For SiGe5N8 (Pm) we set out to find the biaxial strain in the (001) plane at which its minimum direct gap reaches 2.90 eV, within 0.01 eV, by calculation with rSCAN in VASP. All calculations start from structures that had previously been relaxed with r2SCAN. The set of settings we were able to run comprises -0.8, 0, +0.8 and +1.6 % and nothing else.

We began at 0 % and obtained 3.10 eV.

Since the value was above the target and one run alone gave no indication of direction, we tried +1.6 % next and obtained 2.90 eV. The result matches the target of 2.90 eV within the tolerance, and with two runs made the search was finished.